The task is to find the biaxial strain in the (001) plane that brings the in-plane stress of LiCl (rock salt) to 0.64 GPa, within 0.20 GPa. Calculations with PBE+D3(BJ) in GPAW 26.7.0 answer it. We restrict the search to -2, -1, +1 and +2 %, since the setup allows runs at these settings only.

Our first run uses +2 % and returns 1.42 GPa. The current value is too high, and more stretching needs more tensile stress. The next run therefore uses +1 % and returns 0.76 GPa. That meets the tolerance, and the search for 0.64 GPa ends here.